# Which share of Al replaced by Ga gives AlAgS2 (P3m1) the density we want?

Using PET-OMAD-S in UPET, I look for the share of Al replaced by Ga at which the density of AlAgS2 (P3m1) equals 5.4 g/cm³, within 0.1 g/cm³. I can only run the calculations at 0, 33.3, 66.7 and 100 %, so the answer must be picked from these settings.

I begin with 33.3 %, which yields 4.9 g/cm³. Too low, but from one point I do not know which way to move. A second run at 66.7 % gives 5.2 g/cm³. By a straight line through the two most recent points, the target lies at about 89 %. At 100 %, the closest setting I can use, I get 5.5 g/cm³. This is within the tolerance of the target, so I stop here after three runs.